Which of the crystals of two elements has the transverse speed of sound I need

Which of these 11 crystals of two elements has a transverse speed of sound of 4.34 km/s, within 0.10 km/s? I calculated the transverse speed of sound with r2SCAN+D3(BJ) in VASP, one candidate at a time. For each candidate the mean atomic mass is already known and given here.

| candidate | structure | mean atomic mass (u) |
|---|---|---|
| CuBr | wurtzite | 71.72 |
| CaH2 | fluorite | 14.03 |
| GaSb | wurtzite | 95.74 |
| As2O3 | Fd-3m | 39.57 |
| GaAs | zinc blende | 72.32 |
| Mg2Si | antifluorite | 25.56 |
| BP | zinc blende | 20.89 |
| LuIn3 | Cu3Au type | 129.86 |
| CuI | wurtzite | 95.22 |
| CdTe | zinc blende | 120.00 |
| SrS | rock salt | 59.84 |

For crystals of two elements, earlier results point to a pattern: a higher mean atomic mass usually comes with a lower transverse speed of sound. That is what I went by here. For LuIn3, the first one I calculated, the transverse speed of sound is 1.78 km/s. Since the result is below the target, I picked GaAs, with a lower mean atomic mass of 72.32 u. Its result is 2.98 km/s. That is too low, so next is a crystal with a lower mean atomic mass: SrS, with 59.84 u. It gives 3.15 km/s. Too low. I moved to As2O3, whose mean atomic mass is lower at 39.57 u, and got 1.69 km/s. As2O3 broke the rule of thumb, moving away from the target, so mean atomic mass is only a rough guide. The search continued. To bring the value up I chose CaH2, with a lower mean atomic mass (14.03 u). It gives 4.35 km/s. This crystal fits the target within the tolerance, and I stopped the search after five runs.